**Finding the thickness of a film with (010) faces that sets the surface energy of LiTaO3 (Cmcm)**

The task is to find the thickness of a film with (010) faces at which LiTaO3 (Cmcm) has a surface energy of 2.864 J/m², within 0.002 J/m². Each trial is a MACE-MPA-0+D3(BJ) calculation in MACE. Runs are available at 3.8, 7.5, 11.3 and 15.1 Å only, so the answer must be sought among these settings.

The opening run is made at 3.8 Å, and it returns 2.994 J/m². The opening run, at an extreme setting, gave too high a value. That leaves settings on a single side. Next is 7.5 Å, with a result of 2.873 J/m². Not far enough yet, although the direction is right. A run further on, at 11.3 Å, returns 2.865 J/m². This is within the tolerance, so the search stops here.

Collecting the runs together in the order in which they were made gives the following table.

```
thickness (Å)  surface energy (J/m²)
3.8                            2.994
7.5                            2.873
11.3                           2.865
```